# Finding the share of B replaced by Al that gives GaBP2 (R3m) the wanted mean nearest-neighbour distance

We want to find the share of B replaced by Al at which GaBP2 (R3m) has a mean nearest-neighbour distance of 2.38 Å, give or take 0.01 Å. To find it, we run PBE in the unnamed plane-wave code. We can only run the calculation at a fixed set of settings, namely 0, 33.3, 66.7 and 100 %.

The first run, at 66.7 %, gives 2.21 Å. We're below the target, and from one run we can't see which way to go. The next run, at 0 %, gives 2.08 Å. That step went the wrong way, so we go to the other side, to 100 %. It gives 2.38 Å. That meets the target of 2.38 Å within the tolerance. The search took three runs in total.